For ZnCd2Cl6 (single layer), the band gap is to be brought to 4.984 eV within 0.010 eV by choosing the biaxial strain in its plane. Runs use r2SCAN+D3(BJ) in GPAW 26.7.0. Geometries come from an earlier relaxation with LDA. No setting other than 0, +1.2, +2.4 and +3.6 % can be run.

A first run is made at +1.2 %. It gives 5.008 eV. The value is above the target. With only one run the direction is unclear, so 0 % is tried next, giving 5.040 eV. Drawing a straight line through the last two results puts the target near +2.1 %. At +2.4 %, the nearest available, the value is 4.957 eV. No available setting reaches 4.984 eV within the tolerance. The target sits between the neighbouring settings +1.2 % and +2.4 %, and a straight line between their results meets it at about +1.8 %. The nearer of the two is +1.2 %, which gives 5.008 eV.